Goal: find which of 10 crystals that contain sodium has a band gap of 2.187 eV, within 0.200 eV. Candidates are calculated one at a time with r2SCAN+D3(BJ) in GPAW. The structures used here had been relaxed with r2SCAN. Each candidate's mean atomic mass is known beforehand:

```
candidate   structure  mean atomic mass (u)
NaSbS2           C2/c                  52.2
NaSr2SiBr        P4mm                  61.2
NaMg2AlTe4      I-42m                  76.1
NaAlS2          I-42d                  28.5
NaSbS2           C2/m                  52.2
NaSbO3           Pnma                  38.5
NaHgF2           R-3m                  65.4
Na2S3          Cmc2_1                  28.4
Na2GeO3        Cmc2_1                  27.8
NaSbO3           Cmcm                  38.5
```

For crystals that contain sodium, earlier results link a higher mean atomic mass mostly to a smaller band gap. The next candidate is chosen accordingly. Starting with Na2GeO3, we obtain a band gap of 3.775 eV. Above target. The next candidate, NaSbS2 (C2/c), has a higher mean atomic mass of 52.2 u and gives 1.116 eV. This is too low, so next is a crystal with a lower mean atomic mass: NaSbO3 (Pnma), with 38.5 u. It gives 2.180 eV. This is the crystal that was looked for, and the search ends.